Searching crystals that contain tantalum for a given Debye temperature

Here we look for a crystal among 10 crystals that contain tantalum with a Debye temperature of 435.31 K, within 10.00 K, calculating the Debye temperature with SevenNet-0 in SevenNet candidate by candidate.

For every candidate, the mean atomic mass is known in advance. Here it is:

<table>
<tr><th>candidate</th><th>structure</th><th>mean atomic mass (u)</th></tr>
<tr><td>ZrHfTa2O8</td><td>Pm</td><td>63.3</td></tr>
<tr><td>TiTaW2</td><td>F-43m</td><td>149.1</td></tr>
<tr><td>TaCrC2</td><td>R-3m</td><td>64.2</td></tr>
<tr><td>ZrTaMo</td><td>Cmmm</td><td>122.7</td></tr>
<tr><td>TaV2MoO8</td><td>Cmmm</td><td>42.2</td></tr>
<tr><td>Ta3Au</td><td>Pm-3n</td><td>185.0</td></tr>
<tr><td>Ta2NbP3</td><td>Amm2</td><td>91.3</td></tr>
<tr><td>ZrTi2TaO8</td><td>Cmm2</td><td>41.3</td></tr>
<tr><td>Sr3Hf2TaO9</td><td>P-3m1</td><td>63.0</td></tr>
<tr><td>BaTaO3</td><td>cubic perovskite</td><td>73.3</td></tr>
</table>

Earlier results for crystals that contain tantalum show that those with a higher mean atomic mass mostly have a lower Debye temperature, which helps guide the choice.

The first candidate is Ta2NbP3, and its Debye temperature comes out as 383.34 K.

The value falls short, so the search turns to BaTaO3, whose mean atomic mass is lower at 73.3 u. Its result is 414.91 K.

From a straight line through the last two points, the target corresponds to a mean atomic mass of roughly 61.7 u. Among the remaining crystals, Sr3Hf2TaO9 with 63.0 u comes closest. It gives 429.99 K.

This is the crystal that was being looked for, so the search ends here.